**Search among crystals of space group Cmcm for a target density of states near the Fermi level**

Task: find which of 9 crystals of space group Cmcm has a density of states near the Fermi level of 0.413 states/eV per atom, within 0.010 states/eV per atom. The density of states near the Fermi level is calculated for one candidate at a time with PBE in FLEUR. The crystal structures were relaxed with r2SCAN beforehand.

For guidance, the mean atomic mass of each candidate is known and tabulated here.

```
candidate,mean atomic mass (u)
CaAg,73.97
YAg,98.39
LiAg,57.41
Al2In,56.26
Al2Ga,41.23
MgAl2,26.09
MgAg,66.09
ZrPt,143.15
ZrNi,74.96
```

For crystals of space group Cmcm, earlier results link a higher mean atomic mass to a mostly higher density of states near the Fermi level. The next candidate is chosen on that basis. The first candidate is CaAg. Its density of states near the Fermi level comes out as 0.588 states/eV per atom. This is too high, so a crystal with a lower mean atomic mass is next: Al2Ga, with 41.23 u. It gives 0.396 states/eV per atom. By a linear estimate the target corresponds to a mean atomic mass of about 44.13 u. The nearest remaining candidate, Al2In (56.26 u), gives 0.420 states/eV per atom. This is the crystal that was looked for, and the search ends.